I want to find the biaxial strain in the (001) plane at which the maximum zone-centre phonon frequency without LO shift of Zn4Te3S (P-43m) reaches 268.4 cm⁻¹, within 0.5 cm⁻¹, using PBEsol calculations in VASP 6.6.1. I can only run the calculations at -2.4, -1.6, -0.8 and 0 %.

First setting tried: 0 %. Result: 260.9 cm⁻¹. My starting point was already at the end of the range, and the result there was too low. That leaves only one direction to go, so the next run was -0.8 %, which gave 264.5 cm⁻¹. The linear estimate from the last two runs is about -1.67 %. I used -1.6 %, the closest setting, and got 268.1 cm⁻¹. Close enough to 268.4 cm⁻¹. Search done.

I list every run so far below, in the order in which it was made.

```
strain (%)  max. phonon at Γ, no LO shift (cm⁻¹)
0                                          260.9
-0.8                                       264.5
-1.6                                       268.1
```